This entry seeks, among 12 crystals of space group P1, one with a mean nearest-neighbour distance of 1.851 Å, within 0.020 Å. The mean nearest-neighbour distance is calculated for one candidate at a time with PET-OMAD-S+D3(BJ) in UPET.

Known values of mean atomic mass for all candidates are listed below.

```
candidate,mean atomic mass (u)
Al5Ga3In4As6P6,59.9
Li4AlGa3O8,24.5
Al3InAs2P2,50.9
GaAg2BTeSe3,82.6
AlIn3As2P2,72.9
H2SeO3,21.5
Mg5ZnAl4N8,22.6
Al2In2SbAs2P,73.3
Al2In4B2Sb3As5,79.7
AlGa7In4As6P6,67.1
Na3LiVInO6,28.1
ZnCu2SnSe2S2,66.7
```

The choice is guided by earlier results for crystals of space group P1: those with a higher mean atomic mass mostly have a larger mean nearest-neighbour distance. The first candidate is Al2In4B2Sb3As5, with a mean nearest-neighbour distance of 2.345 Å. With the result too high, Al3InAs2P2 is chosen for its lower mean atomic mass of 50.9 u. It returns 2.391 Å. Al3InAs2P2 does not follow the rule of thumb: its result lies further from the target. The mean atomic mass is only part of the picture. Since the result exceeds the target, H2SeO3 follows, its mean atomic mass being lower at 21.5 u. The result is 1.221 Å. With the result too low, Na3LiVInO6 is chosen for its higher mean atomic mass of 28.1 u. It returns 1.908 Å. Joining the two latest results by a straight line points to a mean atomic mass of roughly 27.6 u. Li4AlGa3O8, with 24.5 u, is nearest among those left and yields 1.844 Å. That value meets the target of 1.851 Å, so this crystal is the one looked for.